In this example we search for a value of the biaxial strain in the (10-10) plane. At that value, the in-plane stress of Na2HCl (R-3m) should be 0.16 GPa, give or take 0.04 GPa. We use PBE in Quantum ESPRESSO for every run. Only the following settings can be chosen for a run: -1, -0.5, +0.5 and +1 %.

Our starting point is −1 %. There the calculation gives −0.42 GPa. The current value is too low. Here the physics helps, since more stretching needs more tensile stress. The next setting is therefore −0.5 %. It gives −0.22 GPa. The last two runs define a straight line. That line hits the target near +0.45 %. We run at +0.5 %, the nearest setting, and obtain 0.18 GPa. This result is within the tolerance. No more runs are needed.